### Picking from crystals that contain silicon by volume per atom

I look for a volume per atom of 23.616 Å³, within 0.700 Å³, among 12 crystals that contain silicon. The calculations are done with PET-OMat-S+D3(BJ) in UPET, one crystal at a time. The table below lists the mean atomic mass of each candidate, which is already known.

```
candidate,structure,mean atomic mass (u)
Zr3Si3N8,C2,33.57
Cs3La3Si2Cl4,Cc,84.45
Ti3Si3N8,P-6,24.28
SiSe2,Ibam,62.01
Si2SnO6,C222,30.10
SrLi2SiO4,P3_121,24.20
SiO2,CdI2 type,20.03
Zn2SiGeP4,Pc,44.42
TiSiGeN4,Cm,29.23
GeSiC2,P-4m2,31.18
ZrSi4GeN8,Pm,27.73
Si3GeSn2C4,P1,44.23
```

Earlier results tell me that, for crystals that contain silicon, the volume per atom mostly follows the mean atomic mass. This guides which candidate I try next.

I start with SiO2, whose volume per atom comes out at 9.320 Å³.

The value falls short, so I look for a higher mean atomic mass and pick Zn2SiGeP4, at 44.42 u. Its result is 19.206 Å³.

A linear estimate from the last two runs gives a mean atomic mass of about 55.30 u. The closest candidate still available is SiSe2, at 62.01 u, and it comes out at 27.072 Å³.

So the search finds nothing. My results, read together with the rule behind the search, put the wanted mean atomic mass between 44.42 u and 62.01 u, yet I have no untried candidate in that range. For reference, the closest value was the one for SiSe2, 27.072 Å³.